The aim is to find the share of Se replaced by S at which NbSe2 (R3m) has a volume per atom of 20.93 Å³, within 0.10 Å³. The volume per atom is calculated with PBE+D3(BJ) in VASP. The available settings are restricted to 0, 16.7, 66.7, 83.3 and 100 %.

At 66.7 %, the first calculation yields 19.39 Å³. The result falls short of the target, and one run gives no direction. The second run, at 100 %, yields 18.48 Å³.

By a linear estimate through the last two points, the target lies at about 10 %. The next run uses 16.7 % and yields 20.57 Å³. A straight line through the last two runs reaches the target at about 2 %. The nearest available setting is 0 %, which gives 20.95 Å³. That lies within the tolerance, so no further run is needed. Total: four runs.